# Selection from crystals with the rutile structure on the basis of maximum zone-centre phonon frequency without LO shift

We require a crystal, from 9 crystals with the rutile structure, whose maximum zone-centre phonon frequency without LO shift is 787 cm⁻¹ (tolerance 10 cm⁻¹). Each candidate is calculated in turn with Quantum ESPRESSO 7.5 at the PBE level.

The table below lists the volume per atom of every candidate, as obtained in earlier calculations.

```
candidate  volume per atom (Å³)
HfO2                     12.761
PbO2                     14.755
ZnF2                     12.177
MgCl2                    22.552
BeF2                      8.025
SnO2                     12.537
TiO2                     10.669
SiO2                      8.056
CaF2                     16.375
```

In crystals with the rutile structure, earlier calculations show the maximum zone-centre phonon frequency without LO shift tending to be lower when the volume per atom is larger. Candidates are chosen with this in mind. The first candidate is SnO2, with a maximum zone-centre phonon frequency without LO shift of 705 cm⁻¹. The value falls short of the target. We therefore moved to TiO2, whose volume per atom is smaller at 10.669 Å³, and obtained 771 cm⁻¹. Next comes SiO2, chosen for its smaller volume per atom of 8.056 Å³ because the last result was too low, and it yields 905 cm⁻¹. Search closed after three runs. On the results to date and the rule used to guide the search, the required crystal should have a volume per atom between 8.056 Å³ and 10.669 Å³. None of the candidates not yet tried falls within that range. The nearest result was that of TiO2, at 771 cm⁻¹.